Setting the volume per atom of Zn2SeS (P-4m2) by varying the strain along [100] under uniaxial stress

At which strain along [100] under uniaxial stress does the volume per atom of Zn2SeS (P-4m2) reach 20.641 Å³, within 0.007 Å³? Runs with PBEsol in VASP 6.6.1 answer this. Only the settings -1.5, -1, -0.5 and 0 % are available for calculation, and no values in between can be run.

A first run at 0 % yields 20.777 Å³. It is known that stretching a crystal usually gives it more volume. Because the current value is too high, the next run used -1 % and obtained 20.687 Å³.

By a straight line through the last two runs, the target lies at about -1.51 %. Taking the nearest setting, -1.5 %, the result is 20.642 Å³. This is within the tolerance. The search is complete after three runs.